### Finding the biaxial strain in the (100) plane at which WMoSiC (Pmm2) reaches a target Fermi velocity

Calculations with PBE in GPAW 26.7.0 with local orbitals determine at which biaxial strain in the (100) plane the Fermi velocity of WMoSiC (Pmm2) reaches 3.76 ×10⁵ m/s within 0.01 ×10⁵ m/s. Runs exist for -0.5, 0, +0.5 and +1 % and for no other setting.

The calculation at 0 % comes first and gives 3.81 ×10⁵ m/s.

Too high, but with one run the direction is unknown. A second run at +1 % gives 3.66 ×10⁵ m/s.

A linear estimate from the last two runs puts the target at about +0.33 %. The nearest setting available is +0.5 %, which gives 3.76 ×10⁵ m/s.

This is within tolerance of the target, and the search ends.